# Data for BaTi2PbO6 (Pmm2): band gap against shear strain between [001] and [010]

Sought: the shear strain between [001] and [010] that gives BaTi2PbO6 (Pmm2) a band gap of 2.072 eV, within 0.004 eV. All runs were made with PW91 in SIESTA. The geometries were taken from an earlier relaxation with PBEsol. No settings other than 0, +1.5, +3 and +4.5 % were considered in the calculations.

A first run is made at 0 %. It gives 2.025 eV. A value that was too low was obtained in the first run, which used one of the two extreme settings. The remaining candidates all lay on one side, and +1.5 % was taken next. The result was 2.042 eV. The last two runs, joined by a straight line, place the target at about +4.1 %. At +4.5 %, the nearest setting available, 2.106 eV is obtained. A linear estimate through the last two results gives about +2.9 %. The closest available setting, +3 %, is used next and yields 2.074 eV. The deviation from the target is within the tolerance. The search was therefore closed.